# The shear strain between [001] and [100] at which ZrHf3O8 (Cmmm) reaches a given band gap

At which shear strain between [001] and [100] does the band gap of ZrHf3O8 (Cmmm) reach 3.490 eV, within 0.004 eV? Calculations with LDA in SIESTA 5.4.2 answer this. All crystal structures were first relaxed with a different method, namely PBE, and then used in these calculations. For this question the available settings are 0, +1.8, +3.6 and +5.4 %, and the answer must be drawn from among them.

The search starts at 0 %, where the calculation gives 3.499 eV. A value that is too high at the very edge of the range leaves only one side to search. Of the settings on that side, +1.8 % comes next. It gives 3.489 eV. That is within the tolerance, and the search stops here.